A wanted shear modulus and where to find it among crystals of space group R3m that contain carbon

Among 13 crystals of space group R3m that contain carbon, we look for one whose shear modulus equals 99.70 GPa to within 5.00 GPa. The shear modulus is calculated with PET-MAD-S 1.6 in UPET, one candidate after another.

Before starting, we list the formation energy of each candidate, which is known from earlier calculations.

| candidate | formation energy (eV/atom) |
|---|---|
| NbSi4C5 | -0.185 |
| Zr2Si3C5 | -0.089 |
| Ti2MoSi2C5 | -0.127 |
| SiSn3C | 0.590 |
| Ti2Si3C5 | -0.251 |
| NbSiC2 | -0.019 |
| TiWCN | -0.770 |
| TiSiC2 | -0.225 |
| NbAuGeC | 0.214 |
| Hf2Si3C5 | -0.167 |
| Si3Ge4Pb2C | 0.491 |
| HfTa2MoC4 | -0.647 |
| SrTa3C6 | -0.023 |

Among crystals of space group R3m that contain carbon, a higher formation energy has mostly gone together with a lower shear modulus in earlier results. We use this trend to decide which candidate to try next.

Our first choice is NbAuGeC, for which we obtain 18.99 GPa.

To raise the result, a candidate with a lower formation energy is selected: Ti2Si3C5 (-0.251 eV/atom), giving 106.92 GPa.

A straight line through the last two results puts the target at a formation energy of about -0.213 eV/atom. Of the crystals left, TiSiC2 comes nearest, with -0.225 eV/atom, and it gives 99.54 GPa.

Since this is within the tolerance of the target, this crystal is the one we were looking for.